One candidate at a time, the maximum zone-centre phonon frequency without LO shift of 11 crystals of space group P4/mmm is calculated with LDA in the unnamed code until one comes to 726.1 cm⁻¹, within 20.0 cm⁻¹. Previously calculated mean nearest-neighbour distance for each candidate:

| candidate | mean nearest-neighbour distance (Å) |
|---|---|
| MnZnS2 | 2.4447 |
| Mg4Sb2Se | 2.7907 |
| Ba2CuHgO4 | 2.1116 |
| Ba2TiRuO6 | 2.1136 |
| Ti2Fe4SnC | 2.3943 |
| Mg4As2Se | 2.6523 |
| ZnHg | 2.7646 |
| Na2TaNbO6 | 2.1170 |
| Mg4Bi2Se | 2.8454 |
| HfTiO4 | 2.0955 |
| Mn4FeCo3 | 2.3909 |

The choice follows a trend seen in earlier results for crystals of space group P4/mmm: where the mean nearest-neighbour distance is larger, the maximum zone-centre phonon frequency without LO shift is mostly lower. First calculated: Mg4Bi2Se, at 266.3 cm⁻¹. The result falls short of the target. Next is a crystal with a smaller mean nearest-neighbour distance, Ti2Fe4SnC (2.3943 Å), which gives 370.3 cm⁻¹. Too low. The next choice is HfTiO4, whose mean nearest-neighbour distance is smaller at 2.0955 Å. It yields 715.6 cm⁻¹. HfTiO4 gives 715.6 cm⁻¹, which meets the target of 726.1 cm⁻¹. The search took three runs.